Target: an ionisation energy of 4.616 eV ± 0.060 eV, sought among 12 films with (11-20) faces. Each candidate is a separate r2SCAN+rVV10 calculation in VASP 6.6.1. All structures were relaxed with PBE in an earlier step, and were not relaxed again for these calculations.

Values of band gap from earlier calculations are listed for every candidate below.

| candidate | crystal structure | film | band gap (eV) |
|---|---|---|---|
| ZnAlInS4(11-20) | R3m | 9.9 Å | 1.7 |
| Ga5Sb3As2(11-20) | R3m | 8.5 Å | 0.9 |
| Bi(11-20) | R-3m | 6.9 Å | 0.3 |
| Zr2Rh2BiSb(11-20) | R3m | 9.0 Å | 0.3 |
| GaAlSb2(11-20) | P3m1 | 11.0 Å | 1.1 |
| Ge3Sn(11-20) | R3m | 8.5 Å, H-capped | 0.9 |
| Ga2SbP(11-20) | – | 8 Å, Sb at the surface | 1.5 |
| Cd2SeS(11-20) | R3m | 8.6 Å | 1.9 |
| SnPbSeS(11-20) | R3m | 6.4 Å | 0.5 |
| AlGaAsN(11-20) | R3m | 5.4 Å | 0.5 |
| InAlSb2(11-20) | R3m | 11.4 Å | 0.8 |
| ZnSnAs2(11-20) | P3m1 | 8.4 Å | 0.7 |

The choice was guided by earlier results for films with (11-20) faces: where the band gap is larger, the ionisation energy is mostly higher as well. The first candidate is AlGaAsN(11-20), with an ionisation energy of 5.275 eV. With the result too high, the next choice is Bi(11-20), which has a smaller band gap (0.3 eV). The calculation gives 4.656 eV. Target reached: Bi(11-20) gives 4.656 eV, after two runs in total.